Selecting one of the crystals of two elements by its band gap

A crystal with a band gap of 5.0 eV, within 0.3 eV, is sought among 11 crystals of two elements. One candidate at a time is calculated with HSEsol in the unnamed code. All crystal structures had previously been relaxed using LDA.

The candidates and their known mean atomic masses are listed below.

\begin{tabular}{lr}
\hline
candidate & mean atomic mass (u) \\
\hline
MnO2 (Pnma) & 29 \\
SnS2 (Fd-3m) & 61 \\
Ga2O3 (R-3c) & 37 \\
CO2 (P6\_422) & 15 \\
Al2O3 (R-3c) & 20 \\
SiO2 (rutile) & 20 \\
Ti2O3 (R-3c) & 29 \\
MnTe (NiAs type) & 91 \\
SnTe2 (Fd-3m) & 125 \\
CO2 (P4\_12\_12) & 15 \\
CO2 (fluorite) & 15 \\
\hline
\end{tabular}

The choice of candidates is guided by earlier results for crystals of two elements. In these, the band gap is mostly smaller when the mean atomic mass is higher.

Starting with SnTe2, the result is 0.0 eV.

Since the value is too low, MnTe is taken next for its lower mean atomic mass of 91 u. The result is 0.0 eV.

This result is too low, so the next candidate should have a lower mean atomic mass. It is Ga2O3, with a mean atomic mass of 37 u, and gives 4.8 eV.

Ga2O3 meets the target with 4.8 eV after three runs.